# How biaxial strain in the (10-10) plane controls the density of ScInO3 (P6_3/mmc)

At what biaxial strain in the (10-10) plane does the density of ScInO3 (P6_3/mmc) reach 5.23 g/cm³, within 0.01 g/cm³? Calculations with CHGNet 0.3.0 in the chgnet package answer this. Each run must use one of the listed settings. These are -3, -1.5, 0, +1.5 and +3 %.

The search begins at -1.5 %, with a result of 5.27 g/cm³. Our value is too high. Because stretching a crystal usually lowers its density, the search moves toward +1.5 %. That run gives 5.15 g/cm³. The linear estimate from the last two runs is -0.5 %. Nearest to that is 0 %, which gives 5.21 g/cm³. So no available setting works. The neighbours -1.5 % and 0 % bracket 5.23 g/cm³, but both results fall outside the tolerance. 0 % is closest, with 5.21 g/cm³. A straight line through the two results meets the target at roughly -0.5 %.

Below, the same runs are shown as a table, from first to last.

```
strain (%),density (g/cm³)
-1.5,5.27
1.5,5.15
0,5.21
```